Choice of biaxial strain in the (001) plane for a set in-plane stress of NaLiFe2P2 (P4mm)

Which biaxial strain in the (001) plane gives NaLiFe2P2 (P4mm) an in-plane stress of -0.85 GPa? The tolerance is 0.20 GPa. Runs with PET-MAD-S 1.6 in UPET settle this. Runs are available only at the following settings: -1, -0.5, +0.5 and +1 %.

Run one is at +1 %. It gives 1.65 GPa. It is known that more stretching needs more tensile stress. The value reached so far is too high. The next run therefore uses +0.5 %. Its result is 0.81 GPa. A straight line through the two latest points reaches the target at roughly -0.49 %. The setting -0.5 % comes closest. The run there gives -0.83 GPa. With -0.83 GPa, the run at -0.5 % lies within the tolerance. The search is complete after three runs.